**Matching a prescribed maximum atomic spin moment within a set of crystals of space group P4mm**

To find which of 12 crystals of space group P4mm reaches a maximum atomic spin moment of 4.13 μB within 0.10 μB, the candidates are calculated one by one with PBE in SIESTA. For each candidate, the mean nearest-neighbour distance is already known from earlier calculations and is given in the following table.

```
candidate   mean nearest-neighbour distance (Å)
Fe3PdPt                                  2.6233
HfNbCr2N2                                2.1027
SrCaCr2Bi4                               3.1369
TaFeNiPt                                 2.6101
MnFeNi3Pt3                               2.5844
FeCoNi2                                  2.4764
Zr2HfCrN4                                2.1619
FeCu3Sb2                                 2.6303
FeNiPtW                                  2.6111
SrCaMn2Bi4                               3.1182
CrFeNiPt                                 2.5476
CoNiCu2                                  2.4811
```

Within crystals of space group P4mm, earlier results show that the maximum atomic spin moment is mostly larger where the mean nearest-neighbour distance is larger. This tendency guides the selection.

With HfNbCr2N2 as the first candidate, the result is 0.00 μB.

With the value too low, SrCaCr2Bi4 follows, having a larger mean nearest-neighbour distance of 3.1369 Å. It gives 4.18 μB.

Since the result is close enough to the target of 4.13 μB, this is the crystal sought, found after two runs.